Which strain along [010] under uniaxial stress brings Na4Mg2SeS3 (Fmm2) to the wanted band gap?

We look for the strain along [010] under uniaxial stress at which the band gap of Na4Mg2SeS3 (Fmm2) reaches 4.609 eV, within 0.005 eV, and answer this with mBJ calculations in VASP. We relax the crystal structures with PBEsol before these calculations. We restrict the search to 0, +1.5, +3 and +4.5 %, since the setup allows runs at these settings only.

We begin with a run at +4.5 %, which gives 4.498 eV. At the outermost setting the first run gives a value that is too low. The remaining candidates all lie on one side, and the next run, with +3 %, gives 4.557 eV. The last two runs define a straight line that meets the target at roughly +1.7 %. We take +1.5 %, the nearest available setting, and obtain 4.598 eV. The direction is right and the step too small. We go on to 0 % and get 4.611 eV. This falls within the tolerance, which completes the search in four runs. We interpolate between the runs and find that 4.609 eV exactly corresponds to about +0.23 %.